Among 9 crystals that contain oxygen, a crystal with a bulk modulus of 114.1 GPa, within 5.0 GPa, is sought. The candidates are calculated individually with PBE in SIESTA.

Previous calculations give the following formation energies for the candidates.

| candidate | structure | formation energy (eV/atom) |
|---|---|---|
| BaHgO2 | R-3m | -1.7087 |
| ScGaO3 | R32 | -2.7490 |
| Na4SeSO8 | F222 | -1.5517 |
| YCd4BiO4 | P4/mmm | -1.2021 |
| CuBiO3 | R-3c | -0.6392 |
| CaSc2CO2 | I4/mmm | -2.0862 |
| NbO2 | P4_2/mnm | -2.5482 |
| ZrCdO3 | R32 | -2.4820 |
| CdCoO2 | P-4m2 | -0.8879 |

For crystals that contain oxygen, previous results indicate that the bulk modulus is mostly lower where the formation energy is higher. The choice of candidates is guided accordingly.

For the first candidate, ScGaO3, the bulk modulus comes out as 180.5 GPa. Since the value exceeds the target, the next candidate has a higher formation energy. This is BaHgO2 (-1.7087 eV/atom), which yields 49.8 GPa. A straight line through the last two results puts the target at a formation energy of about -2.2205 eV/atom. Of the remaining candidates, CaSc2CO2 comes closest (-2.0862 eV/atom), and it gives 116.0 GPa. This is the crystal that was sought, and the search ends here.